Among 10 crystals of the CsCl type, one with a maximum atomic spin moment of 2.82 μB within 0.08 μB is sought. optB86b-vdW calculations in VASP treat one candidate at a time.

The table lists the mean nearest-neighbour distance of every candidate, taken from earlier calculations.

```json
[
  {"candidate": "MnFe", "mean nearest-neighbour distance (Å)": 2.41},
  {"candidate": "MnCo", "mean nearest-neighbour distance (Å)": 2.45},
  {"candidate": "MnAl", "mean nearest-neighbour distance (Å)": 2.53},
  {"candidate": "ZnFe", "mean nearest-neighbour distance (Å)": 2.51},
  {"candidate": "FeNi", "mean nearest-neighbour distance (Å)": 2.45},
  {"candidate": "FeCo", "mean nearest-neighbour distance (Å)": 2.44},
  {"candidate": "MnPd", "mean nearest-neighbour distance (Å)": 2.68},
  {"candidate": "FePd", "mean nearest-neighbour distance (Å)": 2.62},
  {"candidate": "MnPt", "mean nearest-neighbour distance (Å)": 2.68},
  {"candidate": "MnZn", "mean nearest-neighbour distance (Å)": 2.56}
]
```

Earlier results for crystals of the CsCl type show that those with a larger mean nearest-neighbour distance mostly have a larger maximum atomic spin moment. This trend guides the choice of candidates, and it applies only to crystals of the CsCl type. FePd comes first and gives 3.03 μB. Above target, so a smaller mean nearest-neighbour distance is needed. MnAl, at 2.53 Å, gives 1.84 μB. Below target, so a larger mean nearest-neighbour distance is needed. MnZn, at 2.56 Å, gives 2.79 μB. The value lies within the tolerance, so this crystal is the answer to the search.